Calculations with r2SCAN in the unnamed plane-wave code, one candidate at a time, should find which of 12 films that contain gallium has an electron affinity of 4.8 eV within 0.1 eV. The following table collects the band gap of the candidates, as earlier calculations give it.

| candidate | crystal structure | film | band gap (eV) |
|---|---|---|---|
| Ga2BiSb(11-20) | R3m | 11.2 Å | 0.3 |
| TaGaO4(001) | P2/c | 12.4 Å | 3.5 |
| AlGaSbP(11-20) | R3m | 4.2 Å | 2.0 |
| Li3Al2GaO6(010) | C2/m | 4.3 Å | 3.1 |
| GaAs(11-20) | wurtzite | 12.0 Å | 1.5 |
| AlGaPN(11-20) | R3m | 10.3 Å | 0.4 |
| Al5GaN6(10-10) | P31m | 14.1 Å | 3.5 |
| GaBSb2(11-20) | R3m | 8.0 Å | 0.5 |
| Ga3Sb2P(010) | Imm2 | 6.2 Å | 0.3 |
| GaInSb2(11-20) | P3m1 | 6.8 Å | 0.7 |
| AlGa2As3(100) | Imm2 | 10.0 Å | 1.1 |
| GaSb(110) | zinc blende | 17.1 Å | 0.7 |

The choice follows a trend from earlier results for films that contain gallium: those with a larger band gap mostly have a smaller electron affinity.

The search starts with GaSb(110), whose electron affinity comes out as 4.0 eV.

Since the value is too low, we choose Ga3Sb2P(010), with a smaller band gap of 0.3 eV. The calculation gives 4.7 eV.

This crystal is therefore the one the search looks for.